Among 14 crystals of space group Cm, one with a mean nearest-neighbour distance of 2.61 Å, within 0.04 Å, was sought by calculating candidates in sequence with UPET 0.3.1 and PET-OMat-S. The following table gives the known mean atomic mass for every candidate.

```
candidate	mean atomic mass (u)
Ge2Bi2Te4S	122.85
Ta2NbVO10	47.55
AlIn2BiAs2	102.57
AlIn2Sb3	103.65
Ta3NbO10	56.84
Si2C	22.73
Si5GePb2	78.43
ZnCdSi2O6	33.00
Sc4In3N7	44.45
HfTiV2Si8	46.08
NaLiTaNbSe6	77.76
GaInBSb3	93.44
Ta2MnFeO8	50.06
Ga2InN3	49.38
```

The choice was guided by earlier results for crystals of space group Cm, in which a higher mean atomic mass mostly came with a larger mean nearest-neighbour distance.

A first calculation for HfTiV2Si8 gave 2.49 Å.

The value was too low. Ta2MnFeO8 has a higher mean atomic mass (50.06 u) and gave 1.91 Å.

Ta2MnFeO8 did not follow the expected trend, and its result lies further from the target. Factors other than the mean atomic mass evidently play a part. To bring the value up, I chose AlIn2Sb3, whose mean atomic mass is higher at 103.65 u. Its result was 2.77 Å.

From the last two results, a linear estimate pointed to a mean atomic mass of about 93.68 u. Among the remaining candidates, GaInBSb3 was closest, with 93.44 u, and its result was 2.52 Å.

I estimated the required mean atomic mass at about 97.12 u with a straight line through the last two points. AlIn2BiAs2, at 102.57 u, was the closest match left and gave 2.61 Å.

That places the crystal within the tolerance, and the search among the candidates ended there.